I wanted to find out which of 10 films that contain antimony had a minimum direct gap of 0.6 eV, within 0.1 eV. The candidates were calculated one at a time with WC in SIESTA.

For each candidate, the mean nearest-neighbour distance was known from earlier calculations. The values were as follows.

| candidate | crystal structure | film | mean nearest-neighbour distance (Å) |
|---|---|---|---|
| Sn2SbCl(11-20) | R-3m | 4.5 Å | 2.81 |
| SrCuSb(11-20) | P6_3/mmc | 6.7 Å | 2.76 |
| In2SbAs(11-20) | R3m | 6.7 Å | 2.70 |
| AlInSbN(11-20) | P3m1 | 3.9 Å | 2.08 |
| Sn2Sb2Se5(010) | Cm | 5.9 Å | 2.67 |
| AlInSbN3(100) | – | 10 Å, Sb at the surface | 1.98 |
| MgGeSb2(11-20) | P3m1 | 4.4 Å | 2.63 |
| CdSb(001) | Pbca | 4.3 Å | 2.75 |
| NaZnSb(100) | P4/nmm | 4.4 Å | 2.77 |
| LuScBiSb(11-20) | R3m | 4.3 Å | 2.85 |

Among films that contain antimony, a larger mean nearest-neighbour distance had mostly come with a smaller minimum direct gap in earlier results, so this trend was followed when picking candidates. For the first candidate, Sn2Sb2Se5(010), the minimum direct gap was 1.1 eV. This was too high, so a crystal with a larger mean nearest-neighbour distance was chosen next: Sn2SbCl(11-20), whose mean nearest-neighbour distance was 2.81 Å. It gave 0.2 eV. The last two results, joined by a straight line, pointed to a mean nearest-neighbour distance of about 2.75 Å. The next candidate was therefore CdSb(001), with 2.75 Å, and it gave 1.3 eV. A straight line through the last two results put the target at a mean nearest-neighbour distance of about 2.79 Å. Of the remaining candidates, NaZnSb(100) came closest, with 2.77 Å, and it gave 0.6 eV. This met the target: NaZnSb(100) gave 0.6 eV, and four runs had been needed in total.